I ask which of 9 crystals that contain sulfur has a band gap of 0.991 eV, within 0.100 eV, and calculate the band gap for one candidate at a time with revPBE in GPAW 26.7.0. Before these calculations I relaxed the crystal structures with a different method, PBEsol. Each candidate's mean atomic mass is given below. These values are known before the search starts.

| candidate | structure | mean atomic mass (u) |
|---|---|---|
| Fe2SbAsS2 | P-1 | 62.1 |
| LaNi2PbS6 | Fm-3m | 65.6 |
| Cd2SeSO6 | Pm | 43.2 |
| Na6LiAuS4 | C2/m | 39.2 |
| PtGeSeS | P4mm | 94.7 |
| WSnTe2S2 | Imm2 | 103.6 |
| ZnSO4 | F-43m | 26.9 |
| MgS | wurtzite | 28.2 |
| Y3AgTeSeS3 | P-6 | 75.3 |

Earlier results for crystals that contain sulfur show that those with a higher mean atomic mass mostly have a smaller band gap, and I use this to guide the choice.

LaNi2PbS6 comes first and gives 0.000 eV.

Since the result lies below the target, I choose a candidate with a lower mean atomic mass. It is Cd2SeSO6 (43.2 u), and the result is 2.581 eV.

A straight line through the last two results puts the target at a mean atomic mass of about 57.0 u. Of the candidates left, Fe2SbAsS2 comes nearest with 62.1 u, and it gives 0.592 eV.

The search ends without a match. From the results so far and the rule that guided the search, the wanted crystal should have a mean atomic mass between 43.2 u and 62.1 u, but none of the untried candidates falls in that range. The closest result was that of Fe2SbAsS2, at 0.592 eV.